Which of 9 crystals of space group C2 that contain copper has a density of states near the Fermi level of 0.258 states/eV per atom, within 0.040 states/eV per atom? The density of states near the Fermi level is calculated with PBE in VASP 6.6.1, one candidate at a time. Each candidate's mean atomic mass is known beforehand, as listed below.

```json
[
  {"candidate": "Cu3Au7", "mean atomic mass (u)": 156.9},
  {"candidate": "Cu3Pd7", "mean atomic mass (u)": 93.6},
  {"candidate": "Cu3Pt7", "mean atomic mass (u)": 155.6},
  {"candidate": "Zn7Cu3", "mean atomic mass (u)": 64.8},
  {"candidate": "Cd4CuAuSn4", "mean atomic mass (u)": 118.5},
  {"candidate": "CuAuSn4Bi4", "mean atomic mass (u)": 157.1},
  {"candidate": "CuAuSi4Sn4", "mean atomic mass (u)": 84.8},
  {"candidate": "In3Cu7", "mean atomic mass (u)": 78.9},
  {"candidate": "CuAuSn4Pb4", "mean atomic mass (u)": 156.4}
]
```

Earlier results for crystals of space group C2 that contain copper show that those with a higher mean atomic mass mostly have a higher density of states near the Fermi level. This guides the choice here.

1. Calculated first, CuAuSn4Bi4 has a density of states near the Fermi level of 0.518 states/eV per atom.
2. Too high. Next comes Cd4CuAuSn4, with a lower mean atomic mass of 118.5 u, giving 0.458 states/eV per atom.
3. That is too high, so a crystal with a lower mean atomic mass is next: Cu3Pd7, at 93.6 u. It gives 1.277 states/eV per atom.
4. The rule of thumb fails for Cu3Pd7, whose result moved off target. Since mean atomic mass is not all that counts, more candidates follow. To lower the result, a candidate with a lower mean atomic mass is needed, and Zn7Cu3 (64.8 u) is calculated next, giving 0.248 states/eV per atom.

Zn7Cu3 hits the target of 0.258 states/eV per atom with 0.248 states/eV per atom, after four runs.